## The volume per atom of ZrGe (Pnma) as a function of biaxial strain in the plane normal to [001]

We want to find the biaxial strain in the plane normal to [001] at which ZrGe (Pnma) has a volume per atom of 18.76 Å³, to within 0.01 Å³. The calculations use PBE in the unnamed code. Only the settings -1.4, -0.86, -0.76, 0 and +1.46 % can actually be computed here.

Our first calculation is at 0 %, and it gives 19.00 Å³. So far the result is too high. We know that stretching a crystal usually gives it more volume. That points us to -0.86 %, and this run gives 18.76 Å³. This lands close enough to 18.76 Å³, and we stop.